Screening crystals that contain aluminium for a crystal with a given bulk modulus

Target: a bulk modulus of 78 GPa, with a tolerance of 6 GPa. Candidates: 12 crystals that contain aluminium. Each is calculated in turn with PET-MAD-S 1.6 in UPET.

The candidates and their formation energy, as found in earlier calculations, are these:

```
candidate              formation energy (eV/atom)
ScAlIn4N6 (P3m1)                          −0.6097
Al4Sb2AsP (P-42m)                         −0.4102
Al5InSb4As2 (P3m1)                        −0.3275
Zr6AlSiC4 (P-6m2)                         −0.9200
Al4SbAs2P (Pmm2)                          −0.5250
Sc2AlIn3N6 (C2/m)                         −0.8813
Sc6AlIn3N10 (Pm)                          −1.4249
YSc3Al2N6 (Pm)                            −1.7721
ZrAl4Cu (Cmme)                            −0.0571
Al5As2P3 (R3m)                            −0.6819
YSc4AlN6 (P2/m)                           −1.9460
LiAlSn (half-Heusler)                     −0.2322
```

Earlier results for crystals that contain aluminium point to a trend. A higher formation energy mostly comes with a lower bulk modulus, so we pick candidates accordingly.

We start with YSc3Al2N6. Its bulk modulus comes out as 142 GPa.

The value is above the target. A higher formation energy is therefore sought, and Zr6AlSiC4 (−0.9200 eV/atom) is calculated next, giving 150 GPa.

Zr6AlSiC4 does not follow the rule of thumb: its result lies further from the target. Other things besides the formation energy matter, and the search continues. To bring the value down, the next choice has a higher formation energy: LiAlSn, with −0.2322 eV/atom, giving 50 GPa.

A linear estimate based on the last two results gives a formation energy of about −0.4248 eV/atom. The closest remaining candidate, Al4Sb2AsP with −0.4102 eV/atom, gives 60 GPa.

From the last two results, a linear estimate places the target at a formation energy of about −0.7306 eV/atom. Among the candidates left, Al5As2P3 with −0.6819 eV/atom is nearest. It gives 75 GPa.

This crystal meets the target, and the search ends after five runs.